Question: which pressure brings the lattice parameter c of AlBN2 (Amm2) to 4.9857 Å, within 0.0010 Å? Method: rev-vdW-DF2 in VASP 6.6.1. Calculations can be run at 0, 1, 2 and 4 GPa and at no other settings.

Starting at 0 GPa gives a value of 4.9915 Å. The last result was too high. The choice of the next setting follows from the fact that pressure usually shortens the lattice parameters. That setting is 2 GPa. It yields 4.9802 Å.

A linear estimate from the last two runs puts the target near 1.0 GPa. The run is made at 1 GPa, the closest available setting. The result is 4.9857 Å. That is within the allowed distance from 4.9857 Å. The search is complete.